**Selection of a crystal with a prescribed transverse speed of sound from crystals of space group I4/mmm that contain nitrogen**

This entry documents a search among 12 crystals of space group I4/mmm that contain nitrogen for a transverse speed of sound of 4.304 km/s (tolerance 0.100 km/s), evaluating candidates individually with PET-OMat-S in UPET.

The candidates and their known mean atomic mass are as follows.

```
candidate    mean atomic mass (u)
Zr2TaN3                      67.6
Sc2AlN3                      26.5
Sc2GaN3                      33.6
Ga2FeNi5N2                   51.7
Hf4CN2                      107.7
YSc4N5                       33.9
Sc2InN3                      41.1
Zr4HfTi2WN8                  58.4
Hf2Nb2PC2N                   76.5
CrN                          33.0
Nb2VCN2                      46.1
Zr2Ta3N5                     79.5
```

In earlier results for crystals of space group I4/mmm that contain nitrogen, the transverse speed of sound was mostly lower when the mean atomic mass was higher. This tendency is used to select among the candidates.

The first candidate is Zr2TaN3, with a transverse speed of sound of 3.363 km/s.

Since the result is below target, Nb2VCN2 is chosen for its lower mean atomic mass of 46.1 u. It gives 4.250 km/s.

This value lies within the tolerance, which identifies the crystal sought. The search stops after two runs.